# Crystals of space group C222 that contain oxygen: looking for a chosen lattice parameter b

We look for a crystal with a lattice parameter b of 12.3720 Å, give or take 0.1000 Å, among 14 crystals of space group C222 that contain oxygen. The lattice parameter b is computed for one candidate after another, with PBEsol in the unnamed code. The mean atomic mass of each candidate is known beforehand and is shown below.

```
candidate  mean atomic mass (u)
Hf2TiVO8                   48.6
TiC2O6                     18.7
TiGe2O6                    32.1
Sn9Pb3O16                  69.5
Ge2CO6                     28.1
LaScTa2O8                  56.1
HfSi3O8                    32.6
Hf2SnO6                    63.5
Zr3HfO8                    48.3
TiSn3O8                    44.3
Zr2TiO6                    36.3
Hf2TiGeO8                  50.5
TiNb2RuO8                  38.6
TiSi2O6                    22.2
```

To pick the next candidate, it helps that in earlier results for crystals of space group C222 that contain oxygen, those with a higher mean atomic mass mostly had a larger lattice parameter b.

Our first calculation is for Ge2CO6 and gives 8.5191 Å.

Too low a value calls for a higher mean atomic mass. The candidate Sn9Pb3O16, with 69.5 u, is calculated next and gives 12.3098 Å.

That fits the target of 12.3720 Å, so this crystal is the answer.